### Screening crystals of space group P3m1 by maximum zone-centre phonon frequency without LO shift

The aim is to find, among 11 crystals of space group P3m1, a crystal whose maximum zone-centre phonon frequency without LO shift is 336.6 cm⁻¹ within 20.0 cm⁻¹. We calculate one candidate after another, using PBEsol in VASP 6.6.1.

The table below gives the bulk modulus for each candidate, as obtained in earlier calculations.

| candidate | bulk modulus (GPa) |
|---|---|
| ScAl5N6 | 188 |
| MgHg2S3 | 59 |
| Zn2Cd2TeSe3 | 54 |
| Al2GaIn3P6 | 75 |
| WMoC | 315 |
| CuAgRu | 192 |
| YAgS2 | 73 |
| AlB2SbP2 | 107 |
| TiNbN | 229 |
| Cu2BrCl | 57 |
| AlIn5As3N3 | 82 |

Among crystals of space group P3m1, a higher bulk modulus has mostly gone together with a higher maximum zone-centre phonon frequency without LO shift in earlier results. This helps us decide which candidate to try.

For the first candidate, Cu2BrCl, the calculation gives 243.0 cm⁻¹.

That is too low, so next comes a crystal with a higher bulk modulus: AlB2SbP2, whose bulk modulus is 107 GPa. It gives 706.9 cm⁻¹.

Going by a linear estimate through the last two results, the target lies at a bulk modulus near 67 GPa. Among the remaining crystals, YAgS2 is closest with 73 GPa, and it gives 320.6 cm⁻¹.

With this result inside the tolerance, the search has found its crystal after three runs.